This section searches 8 crystals that contain antimony for an estimated Vickers hardness of 6.1 GPa, within 0.1 GPa. Each candidate is calculated in turn with LDA in CP2K 2026.2. For each candidate, the mean nearest-neighbour distance is already known from previous calculations. The table collects these values.

```
candidate           mean nearest-neighbour distance (Å)
AlIn2Sb2As (P3m1)                                  2.62
Al3Ga3SbAs5 (P3m1)                                 2.45
Al2GaInSb4 (Pm)                                    2.65
AlGa2InSb4 (Pm)                                    2.64
Al2SbAs (P-4m2)                                    2.51
In4SbAsP2 (P-42m)                                  2.59
Al2InSbAs2 (P3m1)                                  2.53
Ga4SbAsP2 (I-4)                                    2.39
```

Among crystals that contain antimony, a larger mean nearest-neighbour distance mostly goes with a lower estimated Vickers hardness. The search uses this to pick candidates. The search starts with In4SbAsP2. The result is 4.2 GPa. The value is below the target. The next candidate should have a smaller mean nearest-neighbour distance. Ga4SbAsP2 has 2.39 Å, and it gives 7.1 GPa. By a straight line through the last two points, the target lies near a mean nearest-neighbour distance of 2.46 Å. Of the candidates left, Al3Ga3SbAs5 is closest, with 2.45 Å. It yields 6.1 GPa. The result matches the target of 6.1 GPa within the tolerance. The search ends with this crystal.